**Tuning the density of La2MoSbSe2 (P-4m2) through the pressure**

In this exercise we ask at which pressure the density of La2MoSbSe2 (P-4m2) reaches 6.947 g/cm³, within 0.010 g/cm³. We answer the question with PET-OMat-S calculations in UPET 0.3.1. The set of possible settings is fixed: runs can be made at 0, 1, 2 and 3 GPa, but not at any other value.

A first run at 0 GPa gives a value of 6.667 g/cm³. Since the value is too low and pressure raises the density, there is no need to test settings on the other side. The next run, at 1 GPa, produces 6.761 g/cm³.

If we draw a straight line through the two most recent results, it meets the target near 3.0 GPa. We therefore run at 3 GPa, the closest setting we can use, and get 6.944 g/cm³. Since the value now falls within the tolerance, no further runs are needed, and the search finishes after three runs.